Task: find which of 9 crystals that contain iron has a longitudinal speed of sound of 4.956 km/s within 0.070 km/s, calculating the longitudinal speed of sound with MACE-MPA-0 in MACE 0.3.16 for one candidate at a time.

Each candidate's mean nearest-neighbour distance, taken from earlier calculations, is listed below.

```
candidate	mean nearest-neighbour distance (Å)
MnFe3Ni5Pt3 (Pmmm)	2.54
In2Fe9GeC3 (P-3m1)	2.08
Fe2NiPt (I4/mmm)	2.63
Fe8Si7Ge (R3)	2.28
FeCo2Ni4Pt (P4mm)	2.51
FeCo3Pt4 (P-4m2)	2.61
Fe2NiIr (P3m1)	2.58
ThAl8Fe4 (I4/mmm)	2.62
FeCoPt (Imm2)	2.60
```

In earlier results for crystals that contain iron, mean nearest-neighbour distances and longitudinal speeds of sound mostly move in opposite directions, a larger mean nearest-neighbour distance going with a lower longitudinal speed of sound. This guides the choice. First: Fe8Si7Ge, giving 7.103 km/s. The result is too high. Fe2NiPt, with the larger mean nearest-neighbour distance of 2.63 Å, follows and gives 4.949 km/s. The result meets 4.956 km/s within the tolerance, and this crystal is the one looked for.